Mean nearest-neighbour distance of Al7NiPt2Ru4 (P4mm) as a function of pressure

Question: at which pressure does the mean nearest-neighbour distance of Al7NiPt2Ru4 (P4mm) reach 2.541 Å, within 0.002 Å? We answer this with PET-OMat-S calculations in UPET. Only the settings 0, 4, 8 and 12 GPa are available for runs.

We start at 12 GPa. The result is 2.528 Å. The last result is too low. The relevant physics is that pressure usually brings the atoms closer together. 4 GPa lies on the side this suggests. Its result is 2.557 Å. From a linear estimate, the target lies at about 8.4 GPa. We pick 8 GPa, the nearest available setting, and get 2.542 Å. That is close enough to 2.541 Å. We stop after three runs.